## Searching crystals that contain zinc for a target elastic constant C12

This page records a search among 11 crystals that contain zinc for an elastic constant C12 of 30.05 GPa (tolerance 3.00 GPa). Calculations were done one by one with SevenNet-0 in SevenNet.

Earlier calculations already give the volume per atom for all candidates. Here they are:

```
candidate           volume per atom (Å³)
Zn3TeS2 (R3)                        23.2
Zn3CdS4 (P-43m)                     21.6
ZnGaAu (P-62m)                      17.6
Zn5HgSe2S4 (P3m1)                   22.4
Zn6As3P (R-3m)                      20.5
Zn2GaPt (F-43m)                     15.3
ZnS (zinc blende)                   20.2
Zn4CuO5 (I-4m2)                     12.3
Sr2Mn2ZnSn3 (I4mm)                  26.9
ZnCrAlFe (P4mm)                     12.8
Ca3ZnSe4 (Pm-3m)                    24.8
```

The choice follows a trend seen earlier among crystals that contain zinc, where a larger volume per atom mostly goes with a lower elastic constant C12. The first candidate is Zn3TeS2, and its elastic constant C12 comes out as 47.14 GPa. Too high. I moved to Ca3ZnSe4, whose volume per atom is larger at 24.8 Å³, and got 30.67 GPa. This is the crystal I was looking for, so the search ends here.